Biaxial strain in the (0001) plane required for a given minimum direct gap of InBPN (P3m1)

Question: at which biaxial strain in the (0001) plane does the minimum direct gap of InBPN (P3m1) reach 0.594 eV, within 0.006 eV? Calculations with HSE06 in VASP 6.6.1 are used to answer it. Structural relaxation was done in advance, with PBEsol. Only the settings -2.4, -1.6, -0.8 and 0 % are accessible to the calculations.

The first run, at 0 %, gives 0.720 eV. Because the starting setting lies at the edge of the range and its result is too high, the remaining settings all lie on one side. Of these, -0.8 % is run next and yields 0.688 eV.

The direction was right, the step too short. A run at -1.6 % gives 0.647 eV. A straight line through the two latest results gives about -2.63 %. The nearest setting that can be used is -2.4 %. It gives 0.593 eV. That lies within the tolerance, so no further run is needed. Total: four runs.